The aim is to identify the pressure for which the mean nearest-neighbour distance of YInPt2P (P4/nmm) equals 2.576 Å to within 0.004 Å. This is addressed by calculations with the unnamed code at the PBEsol level. Runs can be carried out at 0, 5, 10 and 15 GPa and at no other settings.

The first calculation, at 0 GPa, gives 2.629 Å. It is known that pressure usually brings the atoms closer together. With the value so far too high, 10 GPa was therefore calculated next, giving 2.578 Å. The target value, 2.576 Å, is thus reached within the tolerance, and the search was stopped.